# Finding the share of Ti replaced by Hf that gives TiN (WC type) a desired lattice parameter c

Suppose we need the lattice parameter c of TiN (WC type) to be 2.746 Å, within 0.010 Å. Calculations with PBEsol in Quantum ESPRESSO tell us which share of Ti replaced by Hf achieves this. Calculations are available only at the following settings: 0, 33.3, 66.7 and 100 %.

The first run, at 66.7 %, gives 2.811 Å. The value is too high, and the direction to move is not yet known, so a second run follows at 0 %. It yields 2.675 Å. A linear estimate from the last two points puts the target near 35 %, so we run at 33.3 %, the closest setting, and obtain 2.743 Å. With that, the target is met within the tolerance, and the search ends.